This search looks through 12 crystals of two elements for a minimum direct gap of 4.19 eV, within 0.20 eV. I ran PW91 calculations in SIESTA for one candidate after another. The geometries come from a prior relaxation with PBEsol.

Known mean atomic mass of the candidates:

```json
[
  {"candidate": "ZrO2 (P4_2/nmc)", "mean atomic mass (u)": 41.07},
  {"candidate": "Rb2S (P6_3/mmc)", "mean atomic mass (u)": 67.67},
  {"candidate": "Si3N4 (P31c)", "mean atomic mass (u)": 20.04},
  {"candidate": "Si7Ge5 (P3m1)", "mean atomic mass (u)": 46.65},
  {"candidate": "Cs2S (P6_3/mmc)", "mean atomic mass (u)": 99.29},
  {"candidate": "Sc2O3 (R-3c)", "mean atomic mass (u)": 27.58},
  {"candidate": "Na2S (P6_3/mmc)", "mean atomic mass (u)": 26.01},
  {"candidate": "Al2O3 (R-3c)", "mean atomic mass (u)": 20.39},
  {"candidate": "SiC (P6_3mc)", "mean atomic mass (u)": 20.05},
  {"candidate": "Ta2O5 (Pmmn)", "mean atomic mass (u)": 63.13},
  {"candidate": "SiGe (Imm2)", "mean atomic mass (u)": 50.36},
  {"candidate": "Ga2O3 (C2/m)", "mean atomic mass (u)": 37.49}
]
```

Earlier results for crystals of two elements show that those with a higher mean atomic mass mostly have a smaller minimum direct gap. I use this to guide the choice. I began with Si3N4, whose minimum direct gap I calculated as 4.70 eV. Since the value exceeds the target, I took Sc2O3, whose mean atomic mass is higher at 27.58 u. The result was 4.32 eV. This crystal is the one I was looking for.